## Tuning the transverse strain of GaInO3 (R32) by adjusting the strain along [0001] under uniaxial stress

This search looks for the strain along [0001] under uniaxial stress that brings the transverse strain of GaInO3 (R32) to 0.19 %, with a tolerance of 0.04 %, using MACE-MPA-0+D3(BJ) calculations run in MACE. The available settings for this search are -1.5, -0.75, +0.75 and +1.5 %, so the answer has to be taken from these alone.

The initial setting is +0.75 %, and it gives -0.19 %. With the value too low, the choice of the next setting follows from the fact that a crystal that is stretched in one direction usually shrinks across it. Accordingly, -0.75 % is tried next, and it yields 0.19 %. This is within the tolerance, and the search ends with two runs in total.